Among 10 point defects in crystals that contain cadmium, we look for a defect formation energy of 1.990 eV, within 0.100 eV. One candidate at a time, PBE calculations in CP2K give the defect formation energy. The table below lists the maximum shift of a host atom of each candidate from earlier calculations.

| candidate | crystal structure | defect | max. shift of a host atom (Å) |
|---|---|---|---|
| Cd2TeSe | P-4m2 | Te vacancy, cell of 31 atoms | 0.852 |
| ZnCdTe2 | P3m1 | Zn-on-Te antisite (next to 1 Cd and 3 Zn), cell of 36 atoms | 0.558 |
| Mg3CdTe4 | P-43m | Cd interstitial, cell of 33 atoms | 0.204 |
| Cd5TeSe4 | R3m | Se vacancy (site 4 of 4), cell of 29 atoms | 0.924 |
| ZnCdHgTe3 | Imm2 | Cd vacancy, cell of 29 atoms | 0.312 |
| Cd2WMoO8 | P2 | O vacancy (site 1 of 4), cell of 23 atoms | 0.862 |
| ZnCd2Se2S | Imm2 | Se-on-S antisite, cell of 30 atoms | 0.124 |
| Cs2CdHgF6 | Fm-3m | Cs vacancy, cell of 29 atoms | 0.126 |
| CdHg2Te2Se | P3m1 | Cd vacancy, cell of 23 atoms | 0.293 |
| Cd6Se5S | P3m1 | S-on-Se antisite (site 4 of 5), cell of 36 atoms | 0.095 |

The choice of candidates follows earlier results for point defects in crystals that contain cadmium, in which those with a larger maximum shift of a host atom mostly show a higher defect formation energy.

1. First comes the Cs vacancy in Cs2CdHgF6, with a result of 5.639 eV.
2. Since the value is too high, we try the S-on-Se antisite in Cd6Se5S, which has a smaller maximum shift of a host atom (0.095 Å). It gives -0.040 eV.
3. Too low, so we pick the Se-on-S antisite in ZnCd2Se2S, with a larger maximum shift of a host atom of 0.124 Å, and get 0.086 eV.

After three runs, no remaining candidate has a maximum shift of a host atom between 0.124 Å and 0.126 Å, which is where the results and the search rule put the wanted crystal. The closest result comes from the Se-on-S antisite in ZnCd2Se2S, with 0.086 eV.